For AlCo (CsCl type), the biaxial strain in the (001) plane is varied until the strain normal to the plane reaches 2.488 % within 0.200 %, with each run calculated by PET-OMat-S in UPET. At settings other than -2, -1, +1 and +2 %, no runs could be done.

Starting at +1 % gives a value of -0.952 %.

Up to this point the value was too low. It is known that a crystal that is stretched in a plane usually gets thinner across it, so the search moved to -1 % and obtained 1.137 %.

From a straight line through the last two runs, the target should be reached near -2.3 %. The run at -2 %, the nearest available setting, gives 2.427 %.

The target is reached at -2 %, where the value is 2.427 %. The search took three runs.